Band gap of HfO2 (P4_2/nmc) as a function of strain along [001] under uniaxial stress

Calculations with PBEsol in Quantum ESPRESSO determine the strain along [001] under uniaxial stress at which the band gap of HfO2 (P4_2/nmc) comes to 4.479 eV, within 0.009 eV. The available settings are limited to -2, -1, 0, +1 and +2 %.

Starting at +1 % gives a value of 4.651 eV. Since the value is too high and its trend unknown, the next run goes to +2 % and gives 4.656 eV. Going the other way, to -1 %, gives 4.572 eV, since the last step was in the wrong direction. The last step went the right way but not far enough, so the next run is at -2 %. It gives 4.482 eV. This is within the tolerance. The search ends after four runs.